Using PET-OMAD-S in UPET 0.3.1, we searched for the biaxial strain in the (11-20) plane at which Mg3Si2SnN6 (P31m) has a density of 3.91 g/cm³, within 0.01 g/cm³. Only -1, 0, +1 and +2 % are available as settings for the runs.

At +1 %, the result is 3.85 g/cm³.

The current result is too low. Because stretching a crystal usually lowers its density, the search moved to 0 %, which gave 3.90 g/cm³.

This meets the target within the tolerance. The search required two runs.